### Selecting from crystals of four elements by maximum zone-centre phonon frequency without LO shift

The aim is to find, among 12 crystals of four elements, a crystal whose maximum zone-centre phonon frequency without LO shift is 613.87 cm⁻¹ to within 10.00 cm⁻¹. Candidates are calculated one after another using PET-OMAD-S in UPET 0.3.1. The mean nearest-neighbour distance of each candidate is known from earlier calculations and is listed below.

```
candidate,structure,mean nearest-neighbour distance (Å)
MgCd3Te2S2,R3m,2.60
Y2Sc2Al3N7,Cm,2.03
KAlTeS,Pmm2,2.57
HfTa3CN3,Pm-3m,2.21
Zn2Cd2TeSe3,Cm,2.53
Zr2Ta2CN,P3m1,2.20
Mg3ZnHg2S6,P3m1,2.43
Ga4SbAs2P3,Cm,2.41
Ga4InAs2N3,R3m,2.06
Nb3Au2TeS6,P-62m,2.43
LuAlHgC2,P-4m2,2.33
AlGaAsN,P-6m2,2.30
```

Earlier results for crystals of four elements show that those with a larger mean nearest-neighbour distance mostly have a lower maximum zone-centre phonon frequency without LO shift. This relation guides the choice of the next candidate.

Mg3ZnHg2S6 is calculated first. Its maximum zone-centre phonon frequency without LO shift is 385.75 cm⁻¹.

Since the value falls short of the target, the next candidate has a smaller mean nearest-neighbour distance. This is Zr2Ta2CN (2.20 Å), which yields 609.70 cm⁻¹.

This candidate satisfies the target within the tolerance, which completes the search after two runs.